### Candidate search for a given maximum zone-centre phonon frequency without LO shift among crystals that contain silicon

Target: a maximum zone-centre phonon frequency without LO shift of 204.4 cm⁻¹, within 20.0 cm⁻¹, among 9 crystals that contain silicon. Candidates are calculated one at a time with MACE-MPA-0 in MACE 0.3.16.

The table below lists the volume per atom of every candidate, taken from earlier calculations.

\begin{tabular}{lrr}
\hline
candidate & structure & volume per atom (Å³) \\
\hline
Li8SiSnO8 & Amm2 & 10.29 \\
AgSi3 & P6\_3/mmc & 16.33 \\
SrSi2 & CdI2 type & 23.32 \\
Mg2SiPb & P6\_3/mmc & 25.73 \\
CoReSi2 & P2\_1 & 12.41 \\
SiGe & P-6m2 & 21.84 \\
Ta2NbSiC2 & P-3m1 & 13.28 \\
NbSi3O8 & Cmmm & 9.19 \\
Ti2Ni2SiGe & Pmn2\_1 & 13.70 \\
\hline
\end{tabular}

For crystals that contain silicon, earlier results indicate that maximum zone-centre phonon frequencies without LO shift mostly fall as volumes per atom rise. Candidates are chosen accordingly.

Candidate 1, Ti2Ni2SiGe: maximum zone-centre phonon frequency without LO shift 369.3 cm⁻¹. A candidate with a larger volume per atom should bring the value down. The next one is SiGe, whose volume per atom is 21.84 Å³, and it gives 393.7 cm⁻¹. SiGe moves the value away from the target. The rule of thumb fails here, and volume per atom is not the only factor. The search continues. A candidate with a larger volume per atom should bring the value down. The next one is Mg2SiPb, whose volume per atom is 25.73 Å³, and it gives 223.5 cm⁻¹. This crystal satisfies the search for 204.4 cm⁻¹. Total: three runs.